## Selection from crystals of three elements by transverse speed of sound

The transverse speed of sound is calculated with r2SCAN in the unnamed code for one candidate at a time, until one of 14 crystals of three elements gives 1.486 km/s within 0.080 km/s. For each candidate, the volume per atom from previous calculations is shown in the table below.

| candidate | structure | volume per atom (Å³) |
|---|---|---|
| YSc3Cu4 | Im-3m | 17.9 |
| Hg4SeS3 | P3m1 | 26.9 |
| PtRhIr2 | I4/mmm | 14.3 |
| ZnHg3Se4 | Cm | 27.7 |
| CaWO4 | I4_1/a | 13.0 |
| Ti2NbPt | Heusler | 15.9 |
| Ta2MoN3 | P-6 | 11.2 |
| Ga2SbAs | P-4m2 | 25.7 |
| PdW2B2 | Immm | 11.3 |
| LaSc3N4 | Cmmm | 13.2 |
| Ga2CdS4 | I-4 | 22.9 |
| ZrSnTe | P4/nmm | 24.6 |
| Ac2ZnHg | Heusler | 31.4 |
| Ta2NbGe3 | P-3m1 | 17.9 |

Among crystals of three elements, a larger volume per atom has mostly been found together with a lower transverse speed of sound in earlier calculations, and the search is guided accordingly. The first candidate is Ta2NbGe3, with a transverse speed of sound of 2.670 km/s. Since the value is too high, ZnHg3Se4 is calculated next for its larger volume per atom of 27.7 Å³. The result is 1.456 km/s. This crystal is therefore the one that was sought, and the search ends.